This entry finds the pressure at which the lattice parameter c of HfS2 (CdI2 type) reaches 5.685 Å, within 0.020 Å. Calculations with r2SCAN+D3(BJ) in the unnamed code supply each value. Only the settings 0, 2, 4 and 8 GPa are available for this search.

A first run at 0 GPa returns 5.878 Å. So far the result is too high, and pressure usually shortens the lattice parameters. The next run therefore uses 4 GPa and yields 5.551 Å. The last two runs, joined by a straight line, point to about 2.4 GPa. The search takes 2 GPa, the nearest available, and obtains 5.672 Å. This result is close enough to 5.685 Å, and the search ends after three runs.